# Identifying a crystal with a given Young's modulus among crystals of three elements

We search 12 crystals of three elements for one with a Young's modulus of 278 GPa within 10 GPa, calculating Young's modulus with PET-MAD-S 1.6 in UPET 0.3.1 for one candidate at a time.

The mean nearest-neighbour distance of the candidates, known from previous calculations, is listed below.

```
candidate  structure  mean nearest-neighbour distance (Å)
GeSn2Pb          R3m                               2.7360
Ti3CN2          C2/m                               2.1140
Zr2CN         P4/mmm                               2.3257
Cu3Au5Sn8       P2/m                               2.6984
GaIn2P3         P3m1                               2.4546
Hg4SeS3         Pmm2                               2.5824
Nb6SnPb         Pm-3                               2.7244
Pb8Te7Se        C2/m                               3.2267
LuRu3Si2      P6/mmm                               2.5274
Ta2AlC          R-3m                               2.3465
Ru2SiGe      Heusler                               2.5649
HfWN              Cm                               2.1194
```

Candidates are ordered using a trend found earlier for crystals of three elements, in which a larger mean nearest-neighbour distance mostly goes with a lower Young's modulus.

Starting with Zr2CN, the Young's modulus is 381 GPa.

The next candidate, Hg4SeS3, has a larger mean nearest-neighbour distance of 2.5824 Å, chosen because the last result was too high. Its result is 35 GPa.

A straight line through the last two results places the target at a mean nearest-neighbour distance of about 2.4021 Å. The closest remaining candidate is GaIn2P3 (2.4546 Å), which gives 91 GPa.

The value falls short of the target. Ta2AlC, whose mean nearest-neighbour distance is smaller at 2.3465 Å, is calculated next. It gives 253 GPa.

The search ends without a match. Based on the results so far and the rule guiding the search, the sought crystal should have a mean nearest-neighbour distance between 2.3257 Å and 2.3465 Å, but none of the untried candidates falls in this range. The closest result is that of Ta2AlC, with 253 GPa.